Among 9 crystals of space group Pm-3m, a crystal with a density of 1.852 g/cm³, to within 0.200 g/cm³, was sought. Candidates were calculated one after another with PBE, using VASP 6.6.1.

For all candidates, the mean atomic mass was available beforehand. The values are listed below.

\begin{tabular}{lr}
\hline
candidate & mean atomic mass (u) \\
\hline
Si2B3 & 18 \\
ReF4 & 52 \\
K3SBr & 46 \\
NaB3Te & 37 \\
Mg2B3 & 16 \\
HfPb3I3 & 169 \\
Pr4Hg & 153 \\
Y3VCo & 75 \\
W3N4 & 87 \\
\hline
\end{tabular}

Among crystals of space group Pm-3m, a higher mean atomic mass had been found mostly to go with a higher density in earlier results. The search made use of this trend.

The first calculation, for Si2B3, yielded 2.313 g/cm³.

To lower the result, a candidate with a lower mean atomic mass was selected, namely Mg2B3 (16 u). It gave 1.698 g/cm³.

This result identified the crystal that had been sought, after two runs.